In this exercise, we look for the biaxial strain in the (001) plane at which CoNi4Si10 (I4/mmm) has a density of 4.774 g/cm³, to within 0.006 g/cm³. The calculations use PBE in VASP. The available runs cover -2, -1, 0, +1 and +2 %, and no other settings.

We start at 0 % and get 4.798 g/cm³.
So far the value is too high. Since stretching a crystal usually lowers its density, the next run uses +1 %, which gives 4.770 g/cm³.
That meets the target of 4.774 g/cm³ within the tolerance, and the search ends.
By interpolation, the setting for exactly 4.774 g/cm³ is about +0.86 %.